This exercise finds the share of Al replaced by Sc giving AlN (wurtzite) a density of 3.19 g/cm³, within 0.02 g/cm³. All runs are PBE calculations in Quantum ESPRESSO 7.5. The choice of settings is limited to 0, 16.7, 50, 83.3 and 100 %.

A first run at 83.3 % returns 3.58 g/cm³.

Since the value is too high and the direction is unknown, we try 50 %. This gives 3.38 g/cm³.

A straight line through the last two runs reaches the target at about 18 %. The nearest available setting is 16.7 %, which gives 3.26 g/cm³.

The step helped but was too small. At 0 % the result is 3.20 g/cm³.

The deviation from the target of 3.19 g/cm³ is within the tolerance, so no further runs are needed.